The volume per atom of HfNbV2O8 (C2/m) should come to 11.48 Å³, within 0.01 Å³. I searched for the biaxial strain in the (100) plane that does this, using PBE in VASP. The calculations can only be done at -1.2, 0, +1.2 and +2.4 %, so those are the values to pick from.

At 0 %, the result was 11.29 Å³. The value is too low. From physics, stretching a crystal usually gives it more volume. So the next run uses +2.4 %. The result is 11.48 Å³. This lies within the tolerance of the target. The search took two runs.